Question: at which biaxial strain in the (001) plane does the strain normal to the plane of Ga2O3 (C2/m) reach 0.57 %, within 0.10 %? Calculations with PBE in VASP 6.6.1 answer it. We can run at -2, -1, +1 and +2 % only.

At +1 %, the first run gives −0.56 %. A crystal that is stretched in a plane usually gets thinner across it. With the current value too low, the next setting is −2 %, which yields 1.29 %. The linear estimate from the last two runs is about −0.8 %, so the next run is at −1 %, the nearest setting: 0.61 %. That is close enough to the target of 0.57 %, and the search stops after three runs.